Screening sheets that contain oxygen for a chosen ionisation energy

The target is an ionisation energy of 5.966 eV, within 0.100 eV, among 8 sheets that contain oxygen. Each candidate is calculated separately with HSE06 in VASP 6.6.1. Relaxation of the structures was done separately, with LDA.

Known values of band gap from earlier calculations:

\begin{tabular}{lr}
\hline
candidate & band gap (eV) \\
\hline
TiO2 & 4.5 \\
SnO & 3.2 \\
CrClO & 3.4 \\
ZnO & 2.3 \\
ZrSnO4 & 4.4 \\
MgO & 4.3 \\
ZrO2 & 6.4 \\
PbO & 3.7 \\
\hline
\end{tabular}

For sheets that contain oxygen, earlier results link a larger band gap to a higher ionisation energy in most cases, which guides the choice of candidate.

The first result, for PbO, is 5.376 eV.

That is too low, so a crystal with a larger band gap comes next: MgO, with 4.3 eV. It gives 5.979 eV.

This is the crystal that was looked for, and the search ends.